**Choosing among zinc-doped crystals to match a set maximum gap near the Fermi level**

Which of 12 zinc-doped crystals has a maximum gap near the Fermi level of 0.40 eV, to within 0.10 eV? Calculations with r2SCAN in the unnamed plane-wave code, one candidate at a time, answer this. The distance to the site's neighbours of each candidate is already known from earlier calculations and is listed below.

| candidate | crystal structure | defect | mean distance to neighbours (Å) |
|---|---|---|---|
| MnS | I-4m2 | Zn-doped, cell of 32 atoms | 2.3443 |
| Ga3InP4 | Amm2 | Zn-doped, cell of 32 atoms | 2.3395 |
| Ga4In2As3P3 | P1 | Zn-doped, cell of 36 atoms | 2.4266 |
| Cu2HgSiTe4 | I-42m | Zn-doped, cell of 40 atoms | 2.6899 |
| AlGa2P3 | P3m1 | Zn-doped, cell of 36 atoms | 2.3582 |
| TiAl2O5 | Cmcm | Zn-doped, cell of 48 atoms | 2.0299 |
| Ga2AgAsSe2 | I-4m2 | Zn-doped, cell of 30 atoms | 2.4500 |
| Ga3InN4 | P6_3mc | Zn-doped, cell of 32 atoms | 2.0158 |
| Mg3TeS2 | P3m1 | Zn-doped, cell of 24 atoms | 2.5399 |
| GaBO3 | R-3c | Zn-doped, cell of 40 atoms | 1.7753 |
| CdTe | wurtzite | Zn-doped, cell of 36 atoms | 2.6794 |
| CaF2 | fluorite | Zn-doped, cell of 24 atoms | 2.2814 |

In earlier work on zinc-doped crystals, the maximum gap near the Fermi level has generally been smaller where the distance to the site's neighbours is larger, so we pick candidates with that in mind. For Zn-doped Ga3InN4, the first candidate, the calculated maximum gap near the Fermi level is 1.36 eV. This is above the target, so we move to a crystal with a larger distance to the site's neighbours, namely Zn-doped CaF2 (2.2814 Å), which gives 7.09 eV. Contrary to the rule of thumb, Zn-doped CaF2 takes us further from the target. The distance to the site's neighbours evidently does not decide everything, and we carry on. Since the value is too high, a crystal with a larger distance to the site's neighbours comes next. That is Zn-doped Cu2HgSiTe4, at 2.6899 Å, and it yields 0.35 eV. This crystal is the one sought, which ends the search after three runs.